The question is at which biaxial strain in the (001) plane the mean nearest-neighbour distance of HgCdSe2 (Cm) reaches 2.615 Å, to within 0.001 Å. We answer it by calculation with Stillinger-Weber in LAMMPS. It is worth stating the constraint explicitly: the only settings available for runs are -1.5, -0.75, 0, +0.75 and +1.5 %.

The first calculation is done at 0 %. It gives 2.624 Å.

The value so far is too high. Since stretching a crystal usually moves its atoms apart, the next setting should lie on the side this indicates, and so we take -1.5 %, which gives 2.607 Å.

From a linear estimate based on the last two runs, the target should lie near -0.79 %. The run at -0.75 %, as close as the settings allow, gives 2.615 Å.

This is within the tolerance, and the search is complete after three runs.